### Search among crystals that contain chlorine for a crystal with a given effective electron mass

This search looked for a crystal among 10 crystals that contain chlorine whose effective electron mass was 0.44 mₑ to within 0.03 mₑ. Each candidate was calculated separately with r2SCAN in VASP. The following values of band gap, one per candidate, came from earlier calculations.

| candidate | band gap (eV) |
|---|---|
| RbClO3 (R3m) | 5.734 |
| K3Sb2Cl9 (P321) | 2.678 |
| CsSnI2Cl (P4/mmm) | 0.473 |
| Cs2SiCl2F4 (I4/mmm) | 6.208 |
| Cs2SnPbCl6 (Fm-3m) | 1.673 |
| CdHClO (P6_3mc) | 3.093 |
| K2ScAuCl6 (Fm-3m) | 2.252 |
| Na3LiCl4 (P-43m) | 5.718 |
| KBe2BCl2O3 (R32) | 6.357 |
| NaAgCl2 (P-3m1) | 2.158 |

Candidates were picked using a trend seen in earlier results for crystals that contain chlorine, where those with a larger band gap mostly showed a larger effective electron mass. KBe2BCl2O3 was calculated first and gave 0.49 mₑ. To bring the value down toward the target, Cs2SiCl2F4 was taken next for its smaller band gap of 6.208 eV. The result was 0.51 mₑ. Contrary to the rule of thumb, Cs2SiCl2F4 moved the result away from the target. This showed that band gap alone did not decide the outcome, and the search went on. To bring the value down toward the target, RbClO3 was taken next for its smaller band gap of 5.734 eV. The result was 1.16 mₑ. The result for RbClO3 moved away from the target, against the rule of thumb, so band gap was not all that counted. The search continued. Since the last result exceeded the target, CsSnI2Cl was tried next, as its band gap of 0.473 eV was smaller. It gave 0.09 mₑ. A straight line through the last two results gave about 2.194 eV for the band gap at the target. The candidate left closest to this was NaAgCl2, at 2.158 eV, and it gave 0.44 mₑ. This crystal was within the tolerance of the target, and the search ended after five runs.